Calculations with LDA, performed in CP2K 2026.2, are used to determine the strain along [110] under uniaxial stress at which VAl3 (I4/mmm) attains a density of 3.81 g/cm³, to within 0.01 g/cm³. The set of settings at which calculations were possible is limited to 0, +1.5, +3 and +4.5 %.

Calculated at +3 %, the value is 3.86 g/cm³. The value obtained so far is too high. Since stretching a crystal usually lowers its density, the next run uses +4.5 %, which gives 3.81 g/cm³. With this result inside the tolerance, the search is complete after two runs.